Calculations with PBE+D3 in CP2K are run on 15 single layers, one after the other, until one has an electron affinity of 5.438 eV within 0.090 eV. Structures were taken from an earlier relaxation with PBE+D3(BJ).

The table below lists the band gap of each candidate from earlier calculations.

\begin{tabular}{lr}
\hline
candidate & band gap (eV) \\
\hline
GeSn2Se6 & 0.366 \\
SnS2 & 1.554 \\
ZnSn2O3 & 2.325 \\
SiS2 & 3.264 \\
CdBiClO2 & 3.165 \\
GeP & 1.681 \\
Ga2SeS & 2.189 \\
CuCl2 & 1.039 \\
InClO & 2.647 \\
ZnCdBr4 & 3.375 \\
PbI2 & 2.582 \\
GaAgBr4 & 1.434 \\
GaSe & 2.015 \\
Bi4Te5Se & 0.927 \\
Hg2GeO4 & 2.458 \\
\hline
\end{tabular}

For single layers, a larger band gap mostly goes with a smaller electron affinity. The choice of candidate follows this.

1. The first candidate is CdBiClO2. Its electron affinity comes out at 3.696 eV.
2. To bring the value up, a crystal with a smaller band gap is chosen. This is GaAgBr4 (1.434 eV), which gives 4.599 eV.
3. This is too low. A crystal with a smaller band gap is next: GeSn2Se6, with 0.366 eV. It gives 5.430 eV.

This meets the target of 5.438 eV. The search ends here.